## Which of the crystals that contain aluminium meets a target minimum direct gap

Among 13 crystals that contain aluminium, one with a minimum direct gap of 2.6 eV, within 0.2 eV, is sought. Each candidate gets a separate r2SCAN+rVV10 calculation in VASP. All calculations use structures previously relaxed with PBEsol. Known mean atomic masses of the candidates:

```json
[
  {"candidate": "AlIn3SbP3", "structure": "Pmm2", "mean atomic mass (u)": 73},
  {"candidate": "Al2Ga3Sb3As2", "structure": "Cm", "mean atomic mass (u)": 78},
  {"candidate": "AlBP2", "structure": "P-4m2", "mean atomic mass (u)": 25},
  {"candidate": "Al4GaSb5", "structure": "Imm2", "mean atomic mass (u)": 79},
  {"candidate": "Ca2TaAlO6", "structure": "P4/mmm", "mean atomic mass (u)": 38},
  {"candidate": "Sc2AlIn2N5", "structure": "R3m", "mean atomic mass (u)": 42},
  {"candidate": "Sc2AlInN4", "structure": "Cm", "mean atomic mass (u)": 36},
  {"candidate": "YAlN2", "structure": "R-3m", "mean atomic mass (u)": 36},
  {"candidate": "AlIn3N4", "structure": "P3m1", "mean atomic mass (u)": 53},
  {"candidate": "ScAlO3", "structure": "C2/m", "mean atomic mass (u)": 24},
  {"candidate": "Sc3AlN4", "structure": "Imm2", "mean atomic mass (u)": 27},
  {"candidate": "Sc2AlGaO6", "structure": "R3", "mean atomic mass (u)": 28},
  {"candidate": "AlGaInN3", "structure": "Cm", "mean atomic mass (u)": 42}
]
```

Earlier results for crystals that contain aluminium show that a higher mean atomic mass mostly goes with a smaller minimum direct gap. This guides the choice. The search starts with AlGaInN3, which gives 1.7 eV. Since the result lies below the target, Sc2AlGaO6 comes next, with a lower mean atomic mass of 28 u. Its value is 5.5 eV. The last two results, joined by a straight line, place the target at a mean atomic mass of about 39 u. Ca2TaAlO6, at 38 u, is nearest and gives 2.7 eV. This crystal is the one sought, and the search ends.